## Density of crystals of space group P3m1 that contain nitrogen: locating a target value

Problem: which of 14 crystals of space group P3m1 that contain nitrogen has a density of 6.6 g/cm³, within 0.3 g/cm³? The density is calculated with PET-OMAD-S in UPET 0.3.1, one candidate at a time.

For each candidate, the mean atomic mass is already available:

| candidate | mean atomic mass (u) |
|---|---|
| Al2InP2N | 41 |
| AlGa3AsN3 | 44 |
| Hf2TiNb3N6 | 64 |
| Al5BN6 | 19 |
| Ti8VAlC3N3 | 34 |
| TiTaNbN3 | 61 |
| AlGaSbN | 58 |
| Nb3VC2N2 | 48 |
| AlIn4BN6 | 48 |
| HfTiVN3 | 53 |
| ScInAsN | 62 |
| Ta2W3C2N3 | 98 |
| NbRuN2 | 55 |
| MgSiN2 | 20 |

Within crystals of space group P3m1 that contain nitrogen, earlier results show that candidates with a higher mean atomic mass mostly have a higher density. The next candidate is chosen accordingly.

The search begins with Al2InP2N, which gives 3.6 g/cm³. Too low. Next is a crystal with a higher mean atomic mass, namely AlGaSbN (58 u), which gives 5.5 g/cm³. Linear estimate: mean atomic mass about 68 u. Nearest remaining candidate: Hf2TiNb3N6, 64 u. Result: 10.0 g/cm³. The linear estimate from the last two results is a mean atomic mass of about 59 u. The closest remaining candidate is TiTaNbN3, at 61 u, which gives 10.0 g/cm³. After four runs, the search stops here. The rule and the results so far place the mean atomic mass of the wanted crystal between 58 u and 61 u. No untried candidate has a mean atomic mass in that range. The closest value came from AlGaSbN, with 5.5 g/cm³.